Target: a volume per atom of 13.255 Å³, within 0.300 Å³, among 11 crystals of space group C2/m. Each candidate is calculated with PBEsol in VASP, one after the other. Each candidate's mean atomic mass is available in advance and appears in the table below.

| candidate | mean atomic mass (u) |
|---|---|
| Au3Pd2 | 161 |
| NaCo2AgO4 | 39 |
| Sr2PtSeO6 | 55 |
| Sr4SnPbO8 | 57 |
| Bi4BrNO4 | 99 |
| Ta2As3 | 117 |
| WMo3Si8 | 58 |
| ZrHfTi4N6 | 45 |
| Sn2TeS | 99 |
| HfTa4C5 | 96 |
| Li3Co2AuO6 | 36 |

In crystals of space group C2/m, the volume per atom is mostly larger when the mean atomic mass is higher, as earlier results show. The search uses this trend to pick candidates.

The search starts with Bi4BrNO4, which gives 17.880 Å³.

To lower the result, the search moves to a lower mean atomic mass, choosing WMo3Si8 (58 u). Its result is 13.311 Å³.

This crystal meets the target of 13.255 Å³, found after two runs.